The problem is to find which of 12 crystals that contain tellurium has a density of 8.4 g/cm³, within 0.1 g/cm³. The density is calculated with vdW-DF-cx in SIESTA 5.4.2, for one candidate at a time. For all candidates, the mean atomic mass is known in advance. The values are as follows.

```
candidate     structure  mean atomic mass (u)
MoTeSe           P6_3mc                   101
InSiTe3           P-31m                   105
Pt3Te2Se4          P3m1                   128
KNaAl2Te4          I422                    78
HgZnTe2            R-3m                   130
V3Au2TeS6         P-62m                    72
Zn6Te5Se           P3m1                    92
TiPt4Te6Se4        P3m1                   127
Mg2Cd3Hg3Te8       P222                   126
W4Te3S5              Pm                   107
PtMoTe2Se2           Pm                   117
ZrTe          NiAs type                   109
```

Among crystals that contain tellurium, a higher mean atomic mass has mostly gone together with a higher density in earlier results. We use this tendency to choose among the candidates. The search starts at V3Au2TeS6, whose calculated density is 7.0 g/cm³. The result falls short of the target. We therefore turn to Zn6Te5Se, whose mean atomic mass is higher at 92 u, and obtain 5.6 g/cm³. The result for Zn6Te5Se has moved away from the target, contrary to the rule of thumb. Evidently the mean atomic mass is not all that determines the outcome. The search continues. As the result is too low, we proceed to Mg2Cd3Hg3Te8, whose mean atomic mass of 126 u is higher. The calculation gives 6.0 g/cm³. Too low a value calls for a higher mean atomic mass. The next candidate is HgZnTe2, at 130 u, and it yields 8.4 g/cm³. The calculation for HgZnTe2 gives 8.4 g/cm³, within the tolerance of the target, and the search is complete after four runs.